Using Quantum ESPRESSO 7.5 with PBE, we calculate the formation energy of 9 crystals that contain strontium, one at a time, until one reaches -2.72 eV/atom within 0.10 eV/atom. Earlier calculations provide the following volumes per atom for the candidates.

\begin{tabular}{lrr}
\hline
candidate & structure & volume per atom (Å³) \\
\hline
SrTi2SnO6 & P4/mmm & 12.3 \\
SrZrHfSnO6 & R3m & 14.7 \\
Cs5Sr2BiSb2 & I4mm & 50.8 \\
SrHfNbPbO6 & F-43m & 13.9 \\
Na2Sr6BiSbO12 & R-3 & 15.4 \\
SrCaZn5Ni5 & Cmm2 & 15.9 \\
SrNi2Ge2 & I4/mmm & 18.2 \\
SrCaFe2O4 & I4/mmm & 12.8 \\
Sr3Ca & Cu3Au type & 51.4 \\
\hline
\end{tabular}

Among crystals that contain strontium, a larger volume per atom has mostly gone with a higher formation energy in earlier results. We use this to pick candidates.

Our first calculation, for SrCaFe2O4, yields -1.96 eV/atom. The result is above the target. Next is SrTi2SnO6, with a smaller volume per atom of 12.3 Å³, giving -2.67 eV/atom. This crystal fits the search, and no further candidates need to be checked.